## Finding the biaxial strain in the (100) plane at which PbZrO3 (P4mm) reaches a target in-plane stress

Calculations with CHGNet 0.3.0 in the chgnet package determine at which biaxial strain in the (100) plane the in-plane stress of PbZrO3 (P4mm) reaches -2.711 GPa within 0.300 GPa. Calculations are available only at -1.5, -0.75, +0.75 and +1.5 %.

Starting at +1.5 %, the result is 2.425 GPa. Because more stretching needs more tensile stress, a value that is too high calls for +0.75 %. This gives 1.308 GPa. A straight line through the last two runs reaches the target at about -1.95 %. The nearest available setting, -1.5 %, gives -2.854 GPa. The target of -2.711 GPa is thus met within tolerance, after three runs.